Search over share of Ti replaced by Ge for a target density in TiO2 (P6_222)

Using VASP with PBEsol, we look for the share of Ti replaced by Ge at which the density of TiO2 (P6_222) comes to 2.269 g/cm³, to within 0.060 g/cm³. At settings other than 0, 33.3, 66.7 and 100 %, no runs can be done.

The search begins at 33.3 %, with a result of 2.594 g/cm³. One point cannot show which way lowers the value, so a second run is made at 100 %: 3.526 g/cm³. Drawing a straight line through the last two points puts the target near 10 %, so 0 % comes next and gives 2.243 g/cm³. This falls within the tolerance, so the search for 2.269 g/cm³ ends with three runs.